Identifying a crystal with a prescribed density among crystals that contain aluminium

Calculations with PBEsol in GPAW 26.7.0 are used to find, among 11 crystals that contain aluminium, a crystal with a density of 15.12 g/cm³, within 0.30 g/cm³. The candidates are treated one at a time. The following table lists the known mean atomic mass of each candidate.

| candidate | structure | mean atomic mass (u) |
|---|---|---|
| Ta2AlIr | Pmmm | 145.3 |
| ScAl3B2N6 | Cm | 19.3 |
| Al3CuIr | P3m1 | 67.3 |
| Al4Ni3 | C2/m | 40.6 |
| Al10Sb5As2P3 | Pm | 56.1 |
| Na2AlNiF7 | Imma | 24.1 |
| AlPd4 | I4/m | 90.5 |
| Al5SbAs4 | Cm | 55.6 |
| AlAu | Fd-3m | 112.0 |
| KAlF4 | P4/mbm | 23.7 |
| CaHfAl5Sb5 | Cm | 80.2 |

As earlier results for crystals that contain aluminium show, those with a higher mean atomic mass mostly have a higher density as well, and this relationship informs the order in which candidates are examined. The search begins with Na2AlNiF7, for which the calculation gives 3.38 g/cm³. The result is below the target, which points to a crystal with a higher mean atomic mass. For Ta2AlIr, with a mean atomic mass of 145.3 u, the value obtained is 15.20 g/cm³. The deviation from the target lies within the tolerance. This crystal is accordingly the one sought, found after two runs.